Goal: a maximum zone-centre phonon frequency without LO shift of 339.1 cm⁻¹ for AlInAs2 (R3m), within 0.2 cm⁻¹, by adjusting the biaxial strain in the (0001) plane. Calculations: PET-OMAD-S, UPET. The only settings available for runs are -2.4, -1.2, 0, +1.2 and +2.4 %.

At 0 % the result is 341.5 cm⁻¹. The value is above the target. To see which direction lowers it, I ran −1.2 % next and got 344.9 cm⁻¹. The linear estimate from the last two points is about +0.8 %. I ran the closest available setting, +1.2 %, and got 339.6 cm⁻¹. Not far enough yet, so the next run is further along at +2.4 %, which gives 339.0 cm⁻¹. That is close enough to 339.1 cm⁻¹, so I ended the search here. Interpolated between runs, 339.1 cm⁻¹ falls at roughly +2.20 %.

All runs mentioned so far, in the order I made them:

| strain (%) | max. phonon at Γ, no LO shift (cm⁻¹) |
|---|---|
| 0 | 341.5 |
| −1.2 | 344.9 |
| 1.2 | 339.6 |
| 2.4 | 339.0 |